At what biaxial strain in the (001) plane does the band gap of Mg3AsP (Pmm2) come to 1.02 eV, within 0.01 eV? To find out, we ran PBEsol calculations in VASP 6.6.1 at several settings. Runs are only possible at the following settings: 0, +1, +2 and +3 %.

Starting from 0 %, the result is 1.18 eV. Since the extreme setting we began with gave a value that was too high, the search could only proceed in one direction. Running +1 % next gave 1.11 eV. A straight line through the last two runs reaches the target at about +2.3 %. The nearest available setting is +2 %, and it gives 1.02 eV. With that, the result sits within the tolerance of the target, and the search closes after three runs.